**A search for a given maximum atomic spin moment among crystals of space group P4_2/mnm**

We search 9 crystals of space group P4_2/mnm for a maximum atomic spin moment of 4.1 μB, within 0.1 μB, using PBEsol calculations in the unnamed plane-wave code, one candidate after another.

Known from earlier calculations, the volume per atom of each candidate is given in the following table.

| candidate | volume per atom (Å³) |
|---|---|
| Fe2TeO6 | 9.782 |
| NiF2 | 10.878 |
| FeF2 | 11.842 |
| CoF2 | 11.368 |
| CuF2 | 11.197 |
| MoO2 | 11.229 |
| MnF2 | 12.850 |
| Fe2SeO6 | 9.256 |
| V2WO6 | 10.237 |

For crystals of space group P4_2/mnm, the volume per atom and the maximum atomic spin moment mostly rise together in earlier results, with a larger volume per atom going with a larger maximum atomic spin moment. The choice below follows this. First, NiF2 is calculated, giving 1.6 μB. Since the result is too low, we pick a crystal with a larger volume per atom, namely MnF2 (12.850 Å³), and get 4.1 μB. The search among the candidates therefore ends with this crystal, whose result lies within the tolerance.